## Finding the thickness of a film with (10-10) faces that gives AlAg (R-3m) the wanted work function

We seek the thickness of a film with (10-10) faces at which AlAg (R-3m) attains a work function of 4.427 eV to within 0.006 eV, determining it through PBEsol calculations in PySCF 2.15.1. Calculations are available only at 4.2, 5.1, 5.9 and 6.7 Å, so the answer has to be drawn from these settings.

The first run, at 4.2 Å, gives 4.444 eV.

A value that is too high at the very end of the range leaves only the settings on one side to be tried, and the search accordingly moved to 5.9 Å, where the result was 4.335 eV.

Since the results at 4.2 Å and 5.9 Å bracket the target, 5.1 Å, lying between them, is tried next and yields 4.426 eV.

Since this meets the target of 4.427 eV within the tolerance, the search ended here, having required three runs in all.